We seek the strain along the line at right angles to a shortest lattice vector under uniaxial stress at which GeBi2Te4 (single layer) has an ionisation energy of 5.487 eV, within 0.005 eV. The calculations use HSE06@PBE in GPAW. The structures used here come from a relaxation with PBE. The search is limited to the settings -1.6, 0, +0.8 and +1.6 %.

At 0 %, the first run yields 5.449 eV. This is too low. One run does not show which way to go. A second run at +0.8 % gives 5.468 eV.

The linear estimate from the last two runs is about +1.60 %. We run the nearest setting, +1.6 %. The result is 5.487 eV. The target of 5.487 eV is met within the tolerance. The search stops here.